### The density of Sb (R-3m) as a function of pressure: work so far

For Sb (R-3m), the task is to tune the pressure until the density is 7.004 g/cm³, within 0.010 g/cm³. Each setting is calculated with PBEsol in the unnamed plane-wave code. We can run the calculation at 0, 0.5, 1, 1.5 and 2 GPa, but not at settings between these values.

The search begins at 0 GPa, with a result of 6.782 g/cm³. Our current value was too low. Physics helps here: pressure raises the density. That fixes the side of the next setting, 1 GPa, and the run there gave 6.936 g/cm³. Taking a straight line through the last two runs, we expect the target near 1.44 GPa. The run at 1.5 GPa, the nearest setting available, gives 7.008 g/cm³. This lies close enough to the target value of 7.004 g/cm³, so no further runs are needed.